**On the pressure at which KCl (rock salt) attains a set mean nearest-neighbour distance**

The search concerns KCl (rock salt): which pressure gives a mean nearest-neighbour distance of 3.0550 Å, within 0.0070 Å? It is carried out with r2SCAN in VASP 6.6.1. Runs can be performed at the following settings only: 0, 1, 2, 3 and 4 GPa.

At 4 GPa, the first result is 2.9972 Å.
The value so far is too low. Since pressure usually brings the atoms closer together, 2 GPa was run next. It gave 3.0581 Å.
This is close enough to the target. The search was completed in two runs.
Interpolation between runs puts exactly 3.0550 Å at about 2.10 GPa.